Which of 13 films that contain silicon has an ionisation energy of 8.129 eV, to within 0.100 eV? We calculate the ionisation energy with PBE+D3(BJ) in GPAW, one candidate at a time. The crystal structures used here had been relaxed beforehand with PBE. Earlier calculations give the following values of band gap for the candidates.

| candidate | crystal structure | film | band gap (eV) |
|---|---|---|---|
| SiC(110) | zinc blende | 13.9 Å, H-capped | 1.7 |
| Cd2Si2BiAs3(11-20) | – | 8 Å, Bi at the surface | 0.2 |
| SiGeO4(110) | C222_1 | 10.2 Å | 4.0 |
| CdSiAs2(11-20) | – | 8 Å, As at the surface | 0.4 |
| Cd2Si2SbAs3(11-20) | – | 8 Å, Sb at the surface | 0.3 |
| SiS2(110) | I-42d | 6.0 Å | 2.3 |
| Si2SO3(0001) | – | 7 Å, S at the surface | 2.9 |
| Cd2Si2As3P(11-20) | – | 8 Å, P at the surface | 0.4 |
| SiPb(11-20) | wurtzite | 4.4 Å | 0.5 |
| SiO2(0001) | P3_221 | 9.2 Å | 3.8 |
| SnSiO4(010) | Cmmm | 6.5 Å | 1.5 |
| Si2SeO3(0001) | – | 7 Å, Se at the surface | 2.5 |
| ZnSiN2(11-20) | R-3m | 5.7 Å | 1.1 |

We let earlier results for films that contain silicon guide the choice. In those, a larger band gap mostly came with a higher ionisation energy.

The search opens with Cd2Si2As3P(11-20). Its ionisation energy is 4.989 eV. We fall short of the target, so the next candidate is SiO2(0001), with a larger band gap of 3.8 eV. Its result is 8.104 eV. The search is finished, since this crystal comes close enough to 8.129 eV. It took two runs.